Protocol: the biaxial strain in the (001) plane needed for a target volume per atom of Ge6Te3Se2S (C2)

Using MACE with MACE-MPA-0, I determine at which biaxial strain in the (001) plane the volume per atom of Ge6Te3Se2S (C2) is 25.30 Å³, to within 0.03 Å³. The set of settings I can compute is fixed to -1, -0.5, 0, +0.5 and +1 %, and no other setting can be checked.

The first run, at 0 %, gives 25.52 Å³.

The last run left the value too high. Given that stretching a crystal usually gives it more volume, the next setting should be -0.5 %. With it I get 25.38 Å³.

From a straight line through the last two results, I expect the target near -0.79 %. At -1 %, the nearest setting I can use, the result is 25.25 Å³.

The search ends without a match. Neighbouring settings -1 % and -0.5 % bracket the target of 25.30 Å³, yet both results stay outside the tolerance. I record -1 % as the closest, with 25.25 Å³, and note that linear interpolation puts the target at about -0.81 %.